### Selecting from crystals of space group Cmcm by maximum zone-centre phonon frequency without LO shift

Question: which of 8 crystals of space group Cmcm has a maximum zone-centre phonon frequency without LO shift of 713.7 cm⁻¹, within 9.0 cm⁻¹? The maximum zone-centre phonon frequency without LO shift is calculated one candidate at a time with PBE+D3(BJ) in the unnamed plane-wave code.

From earlier calculations, the mean nearest-neighbour distance of each candidate is known:

```
candidate  mean nearest-neighbour distance (Å)
AuO2                                     1.980
PbGeO3                                   2.055
Ta2NiS5                                  2.338
K2AuF5                                   2.153
ZrI5                                     3.017
SiPbO3                                   1.960
ZrP5                                     2.335
SnPbO3                                   2.178
```

The choice of candidates follows a trend seen earlier for crystals of space group Cmcm. Those with a larger mean nearest-neighbour distance mostly have a lower maximum zone-centre phonon frequency without LO shift.

1. The first candidate is ZrI5. Its maximum zone-centre phonon frequency without LO shift comes out as 199.8 cm⁻¹.
2. The result is too low. Moving to a smaller mean nearest-neighbour distance, AuO2 at 1.980 Å gives 602.4 cm⁻¹.
3. Below target. Next is SiPbO3, with a smaller mean nearest-neighbour distance of 1.960 Å: 709.5 cm⁻¹.

This crystal matches the target within the tolerance, which ends the search after three runs.